**A search of crystals of space group Cmmm for a prescribed formation energy**

The aim is to identify, among 12 crystals of space group Cmmm, a crystal with a formation energy within 0.0700 eV/atom of −0.5215 eV/atom. The formation energy is obtained with PBE in VASP 6.6.1 for a single candidate at a time. Listed below is the mean nearest-neighbour distance of each candidate, as found in earlier calculations.

```
candidate  mean nearest-neighbour distance (Å)
TiNbSi2                                 2.5824
TiSnO4                                  2.0011
Fe4Co3Pt                                2.4757
Al4As3N                                 2.3197
ZrHf                                    3.0983
NbAsSe4                                 2.5933
W2MoS9                                  2.3430
Ni9PdPt2                                2.5759
NbV3C4                                  2.1011
MgIn2Sn                                 3.2445
MoSnO4                                  2.0484
RuSnSe4                                 2.5363
```

The selection is guided by a trend found earlier for crystals of space group Cmmm: those with a larger mean nearest-neighbour distance tend to have a higher formation energy.

1. Fe4Co3Pt is calculated first and gives −0.0588 eV/atom.
2. This is too high, so a crystal with a smaller mean nearest-neighbour distance is taken next: Al4As3N, whose mean nearest-neighbour distance is 2.3197 Å. It gives −0.1371 eV/atom.
3. The value lies above the target. The search therefore turns to NbV3C4, whose mean nearest-neighbour distance of 2.1011 Å is smaller, and obtains −0.4878 eV/atom.

This crystal is the one sought, and the search concludes after three runs.